Searching crystals of space group R-3c for a wanted Young's modulus

The goal is a Young's modulus of 48.62 GPa, within 10.00 GPa. The candidates are 13 crystals of space group R-3c. We calculate them one after the other with PET-MAD-S 1.6, using UPET.

The table below shows the mean nearest-neighbour distance for each candidate. These values come from earlier calculations.

| candidate | mean nearest-neighbour distance (Å) |
|---|---|
| Al2Te3 | 2.7816 |
| WO3 | 1.8979 |
| VAl5 | 2.6962 |
| SeO3 | 1.8068 |
| Al2S3 | 2.3794 |
| In2O3 | 2.1291 |
| MgSiO3 | 1.6826 |
| Al2O3 | 1.8572 |
| TaAgO3 | 2.0728 |
| SO3 | 1.6696 |
| CuAg2Sn3 | 2.7240 |
| Al2Se3 | 2.5268 |
| Cu2AgSn3 | 2.6188 |

Which candidate comes next? For crystals of space group R-3c, earlier results help. A larger mean nearest-neighbour distance there mostly means a lower Young's modulus.

The first candidate is SO3. The calculation gives 498.03 GPa.

Too high. We move to a larger mean nearest-neighbour distance and choose Al2Te3, whose mean nearest-neighbour distance is 2.7816 Å. The result is 57.84 GPa.

This value is close enough to 48.62 GPa. We have found our crystal.